## Target density for HgSiPN (P3m1): search over the strain along [11-20] under uniaxial stress

It is to be determined at which strain along [11-20] under uniaxial stress a density of 6.436 g/cm³ ± 0.005 g/cm³ is obtained for HgSiPN (P3m1). PBE calculations are run in Quantum ESPRESSO for this. Runs can be performed at the following settings only: -1.5, -0.75, 0, +0.75 and +1.5 %.

At 0 %, a value of 6.410 g/cm³ is found in the first run.

Because stretching a crystal usually lowers its density, a value that is too low indicates on which side the next setting should lie. The setting -1.5 % was taken and yielded 6.461 g/cm³.

About -0.76 % is obtained as a linear estimate from the last two runs. -0.75 % is the nearest setting available, and 6.435 g/cm³ is found there.

Since the tolerance is satisfied, the search stops at this point, after three runs.